We want the biaxial strain in the plane normal to [001] at which CdS (wurtzite) has a pressure of -0.73 GPa, to within 0.07 GPa. To find it we run PBEsol in the unnamed plane-wave code at several settings. The setup allows runs at +0.6, +1.2, +1.8, +2.4 and +3 % and at nothing in between.

At +1.8 % the result is -1.12 GPa.

The value so far is too low. Since stretching a crystal lowers the pressure in it, the next setting to try is +1.2 %, which gives -0.76 GPa. This is within the tolerance, and the search is complete after two runs.